### Determination of the share of Pt replaced by Ru required for a target mean nearest-neighbour distance in Pt (fcc)

The mean nearest-neighbour distance of Pt (fcc) was calculated with GPAW at the LDA level for several values of the share of Pt replaced by Ru, until a value of 2.6661 Å was reached within 0.0050 Å. The search is limited to the values 0, 25, 50, 75 and 100 %, at which calculations can be performed.

The search was started at 25 %, where 2.7235 Å was found. The first result is above the target, so a second point at 0 % was calculated to find the direction of change. A value of 2.7508 Å was obtained. Linear estimation from the last two runs gives approximately 78 %. The calculation was therefore performed at 75 %, the nearest setting available, and gave 2.6670 Å. With this value, the target is reproduced within the tolerance, and the search was terminated.